The pressure is varied for W2Mo2Se5S3 (P3m1). The aim is a change in volume per atom of -9.52 %, with a tolerance of 0.30 %. The unnamed code computes each run with PBE+D3(BJ). The available settings are 2, 4, 6 and 8 GPa. No others can be used.

The first run is at 2 GPa. It gives -3.33 %. An extreme setting was tried first. The value there is too high. Only one direction is left open. Setting 6 GPa is run next. It yields -7.86 %. Draw a straight line through the last two points. It meets the target near 7.5 GPa. At 8 GPa, the closest setting, we get -9.61 %. That lies within the tolerance. The search took three runs.